This section finds the pressure at which the density of HfTaMoC3 (P-3m1) comes to 12.025 g/cm³, within 0.040 g/cm³, using calculations with r2SCAN in GPAW 26.7.0. Calculations are available only at 0, 5, 10, 15 and 20 GPa.

The calculation at 5 GPa, the first in the series, gives 12.233 g/cm³. So far the value is too high. It is known that pressure raises the density, and this points to 0 GPa as the next setting. The calculation there gives 12.040 g/cm³. The target is reached within the tolerance, and the search finishes here.